## Searching crystals of space group R-3m that contain oxygen for a target longitudinal speed of sound

We seek, among 14 crystals of space group R-3m that contain oxygen, a crystal whose longitudinal speed of sound equals 7.09 km/s to within 0.09 km/s. Each candidate is computed in turn with PET-OMat-S in UPET.

The table below lists the known mean atomic mass of every candidate.

| candidate | mean atomic mass (u) |
|---|---|
| Li2Cr3SO8 | 23.6 |
| AlGaAu2O4 | 69.3 |
| Li3Fe3PtO8 | 34.1 |
| Li3Fe3PdO8 | 28.2 |
| Mn2Ni3O5 | 36.6 |
| Zn2Ni3O5 | 38.7 |
| CaPd4O8 | 45.7 |
| Sr3Mn2O8 | 38.5 |
| PtGeO2 | 74.9 |
| Li2Cr3SeO8 | 26.9 |
| HfVO4 | 48.9 |
| Li3Ni3RuO8 | 28.4 |
| Li2TaCo3O8 | 35.7 |
| EuMnO2 | 59.7 |

Guided by earlier results for crystals of space group R-3m that contain oxygen, in which a higher mean atomic mass mostly accompanies a lower longitudinal speed of sound, the search picks candidates accordingly. We begin with Li3Fe3PtO8, obtaining 5.47 km/s. Since the value is too low, Li2Cr3SeO8 is tried next, having a lower mean atomic mass of 26.9 u. It yields 7.10 km/s. The result matches the target of 7.09 km/s, so this crystal is the one sought.